### Worked example: the biaxial strain in the (0001) plane at which SnS2 (CdI2 type) reaches a given effective hole mass

For SnS2 (CdI2 type) we seek the biaxial strain in the (0001) plane that brings its effective hole mass to 0.776 mₑ, allowing a tolerance of 0.020 mₑ. The calculations are run with PBE+D3(BJ) in VASP. The calculations can be carried out only at the following settings: -1.5, -1, -0.5 and 0 %.

The first run, at 0 %, gives 0.678 mₑ.

With the first run made at a limit of the range and its value too low, settings on only one side are left for consideration. -1 % is selected next. The result is 0.858 mₑ.

A linear estimate from the last two runs puts the target at roughly -0.54 %. The nearest setting we can use is -0.5 %, and there the result is 0.782 mₑ.

The value is now close enough to 0.776 mₑ, and no further runs are needed.